Among 15 crystals of space group Cm that contain silicon, a crystal with a maximum zone-centre phonon frequency without LO shift of 431.70 cm⁻¹, within 20.00 cm⁻¹, was sought by calculating the maximum zone-centre phonon frequency without LO shift of one candidate after another with SevenNet-l3i5 in SevenNet 0.13.0.

For each candidate, the mean nearest-neighbour distance had already been calculated. These values are as follows.

| candidate | mean nearest-neighbour distance (Å) |
|---|---|
| WMoSi2Ge2 | 2.6620 |
| W2MoSi5Ge | 2.6232 |
| Mg2SiSnO6 | 1.8480 |
| ZrV3Si8 | 2.4693 |
| Mg2TiSiO6 | 1.7899 |
| NiPt5Si2Ge2 | 2.4694 |
| ZrHf3Si8 | 2.5718 |
| Co4SiGe3 | 2.3764 |
| ZnSiO3 | 1.7551 |
| HfSi5Ge6 | 2.4278 |
| Sc2SiGeO7 | 1.7630 |
| ZrW3Si5 | 2.5856 |
| ZrTa3Si8 | 2.5498 |
| Si4Ge3SnC2 | 2.0716 |
| W3MoSi7Ge | 2.6193 |

For crystals of space group Cm that contain silicon, earlier calculations indicate that the maximum zone-centre phonon frequency without LO shift is mostly lower where the mean nearest-neighbour distance is larger. The search made use of this.

The initial candidate, Mg2TiSiO6, has a calculated maximum zone-centre phonon frequency without LO shift of 953.17 cm⁻¹.

The result lies above the target, and the search moves to a larger mean nearest-neighbour distance. For ZrTa3Si8 (2.5498 Å) the calculation yields 418.56 cm⁻¹.

Its result meets the target of 431.70 cm⁻¹ within the tolerance, which identifies it as the crystal sought.